**Search over biaxial strain in the (010) plane for the maximum zone-centre phonon frequency without LO shift of Ga2BAs3 (Imm2)**

At which biaxial strain in the (010) plane does Ga2BAs3 (Imm2) reach a maximum zone-centre phonon frequency without LO shift of 595.4 cm⁻¹, within 0.5 cm⁻¹? Runs with PBE in GPAW answer this. Only -3, -2, -1 and 0 % are open for calculation.

Starting at 0 %: 588.4 cm⁻¹. Starting at an end of the range gave a value that was too low. That leaves settings on one side only. The next run uses -2 % and gives 594.0 cm⁻¹. Still short of the target. Further on, at -3 %: 596.4 cm⁻¹. Between -3 % and -2 % there is no further setting, and neither hits 595.4 cm⁻¹ within tolerance. Best result: -3 %, at 596.4 cm⁻¹. Interpolating linearly between the two gives about -2.6 % for the target.